Calculations with PBE in CP2K are used to find at which biaxial strain in the (001) plane the volume per atom of Si2Ge3Sn (Imm2) comes to 25.10 Å³, within 0.07 Å³. Runs could be performed at -2.4, -1.2, 0, +1.2 and +2.4 % and at no other settings.

The first run, at 0 %, gives 24.40 Å³. Here the value was too low, and stretching a crystal usually gives it more volume. The next setting chosen on that basis was +2.4 %, giving 25.13 Å³. Since this is within the tolerance of the target value, the search was complete after two runs. An interpolation between the runs puts exactly 25.10 Å³ at about +2.30 %.